This part of the report searches 11 crystals that contain indium for one with a minimum direct gap of 7.78 eV, within 0.30 eV, and the minimum direct gap of each candidate is calculated in turn with DD-RSH-CAM in VASP. The crystal structures used here had already been relaxed with HSE06 before these calculations were carried out.

Since the mean atomic mass is already available for every candidate, it is given in the following table.

| candidate | mean atomic mass (u) |
|---|---|
| Na2InH4O4F (P4/nmm) | 20.7 |
| Na2InH4ClO4 (P4/nmm) | 22.0 |
| In2Ge2O7 (C2/m) | 44.3 |
| In2O3 (R-3c) | 55.5 |
| InCl (Cmcm) | 75.1 |
| InGaZnO4 (R3m) | 44.8 |
| In2S3 (R-3c) | 65.2 |
| Na2InH4IO4 (P4/nmm) | 29.6 |
| Na2InH4BrO4 (P4/nmm) | 25.7 |
| AlInAs2 (P3m1) | 72.9 |
| AgInTe2 (I-42d) | 119.5 |

Among crystals that contain indium, previous results suggest that when the mean atomic mass is higher, the minimum direct gap is mostly smaller, so this relation was used to select candidates.

Starting with Na2InH4O4F, the minimum direct gap comes out as 8.54 eV.

As this is too high, a crystal with a higher mean atomic mass was needed, so Na2InH4IO4 (mean atomic mass of 29.6 u) came next and gave 6.22 eV.

According to a straight line through the last two results, a mean atomic mass of about 23.6 u should meet the target. The closest of the remaining crystals is Na2InH4ClO4, with 22.0 u, which gives 7.67 eV.

Finally, Na2InH4ClO4 gives 7.67 eV, meeting the target of 7.78 eV after three runs.